V2CdO6 (Fm-3m): choosing the pressure to reach a target volume per atom

This section describes a search: at which pressure does the volume per atom of V2CdO6 (Fm-3m) come to 10.77 Å³, within 0.04 Å³? The calculations were done with PBE, using VASP 6.6.1. For this question the available settings are 0, 5, 10, 15 and 20 GPa. Intermediate values cannot be run.

At 10 GPa, the first calculation gives 11.08 Å³. The result so far is too high, and pressure lowers the volume per atom. On that basis the search continues with 15 GPa, which returns 10.86 Å³.

Still short of the target, though the direction is right. A run at 20 GPa gives 10.66 Å³. Neither 15 GPa nor 20 GPa gives a result within the tolerance, although the target of 10.77 Å³ lies between them and they are adjacent among the available settings. The closer of the two is 15 GPa, with 10.86 Å³. Drawing a straight line between their results gives an estimate of about 17.3 GPa for the target.